Finding the pressure that gives InBiS2 (P-6m2) a chosen density

Using AM05 in VASP 6.6.1, we look for the pressure that brings the density of InBiS2 (P-6m2) to 6.7 g/cm³, within 0.1 g/cm³. The set of allowed settings is limited to 0, 1.5, 3 and 6 GPa.

The search begins with a run at 0 GPa, which gives 5.7 g/cm³.

To correct a value that is too low, we use the fact that pressure raises the density. This leads to 3 GPa, and the run gives 6.2 g/cm³.

A straight line through the last two runs reaches the target at about 6.0 GPa. The nearest available setting is 6 GPa, which gives 6.7 g/cm³.

At 6 GPa, with 6.7 g/cm³, the 6.7 g/cm³ target is met after three runs.

The following table shows each of the runs described above, in chronological order.

```
pressure (GPa),density (g/cm³)
0,5.7
3,6.2
6,6.7
```